Tuning the lattice parameter a of LiAgO (half-Heusler) through the pressure

To find where the lattice parameter a of LiAgO (half-Heusler) equals 5.2912 Å within 0.0200 Å, we vary the pressure and calculate each setting with SCAN in VASP 6.6.1. We compute this quantity only at 0, 5, 10 and 20 GPa.

A first calculation at 0 GPa gives 5.3330 Å.

So far the value is too high. The known trend that pressure usually shortens the lattice parameters points toward 5 GPa, and the run there produces 5.2426 Å.

Neither 0 GPa nor 5 GPa yields a result within the tolerance, although the target of 5.2912 Å lies between them. We report 0 GPa as the closest, with 5.3330 Å, and a straight line through both results meets the target at about 2.3 GPa.